The task: find, among 11 crystals that contain tin, a crystal whose bulk modulus equals 74.43 GPa to within 4.00 GPa. PBE calculations in the unnamed code handle one candidate at a time. Earlier calculations give the volume per atom of each candidate, as the following table lists.

```
candidate,volume per atom (Å³)
W2MoSn6 (C222),19.9
GeSn3O8 (P-4m2),13.4
Ti3Sn3N8 (P-6),15.6
AlSn (WC type),25.4
Si3Sn2C3 (P3m1),16.1
Si5Sn (Amm2),22.6
SiGe2SnO8 (P-1),10.0
CuAu3Sn4 (P-3m1),22.6
Si6GeSn2C3 (Cm),17.6
Li2SnF6 (P-31m),11.3
In3Sn (Cmmm),27.6
```

Earlier results on crystals that contain tin guide the search. In that group, crystals whose volume per atom is larger mostly have a lower bulk modulus.

A first calculation for GeSn3O8 yields 143.42 GPa. Since the value is too high, we choose Si5Sn, with a larger volume per atom of 22.6 Å³, and obtain 74.75 GPa. That matches the target 74.43 GPa within the tolerance, and the search stops at this crystal after two runs.